At what biaxial strain in the (010) plane does the volume per atom of SnSe (Cmcm) reach 27.2 Å³, within 0.1 Å³? Calculations with rev-vdW-DF2 in VASP answer this. The available settings are -0.8, 0, +0.8 and +1.6 %. No others can be computed.

Start at 0 %. This gives 26.8 Å³. The value so far is too low. Since stretching a crystal usually gives it more volume, the next setting is +1.6 %. It gives 27.5 Å³. By a linear estimate, the target lies at about +0.91 %. The closest available setting is +0.8 %, and it gives 27.2 Å³. The target is 27.2 Å³, and this result lies within the tolerance. We stop here.